The aim is to find, among 9 crystals that contain germanium, one with a density of 14.956 g/cm³ (tolerance 0.200 g/cm³). Each candidate is calculated in turn with PBEsol in VASP.

Each candidate with its known mean atomic mass:

```
candidate,mean atomic mass (u)
MgAg2GeS4 (Ama2),55.1
Ag2HgGeTe3Se (Aem2),118.8
Sc3ZrHf4Si4Ge4 (Cm),83.9
Si2GeSnS8 (Pmmm),42.0
Ti2TaGe3 (P2/c),82.4
W10Si5Ge (Fmm2),128.2
Be2Ge2Pb (P4/nmm),74.1
Si8GeSn (P1),41.6
In2GeS4 (I-4m2),61.5
```

Earlier results for crystals that contain germanium show that those with a higher mean atomic mass mostly have a higher density, which guides the choice.

First up is In2GeS4: 4.857 g/cm³.

Since the value is too low, we pick W10Si5Ge with its higher mean atomic mass (128.2 u) and obtain 14.860 g/cm³.

That matches 14.956 g/cm³ within tolerance, and this crystal is the one looked for, found after two runs.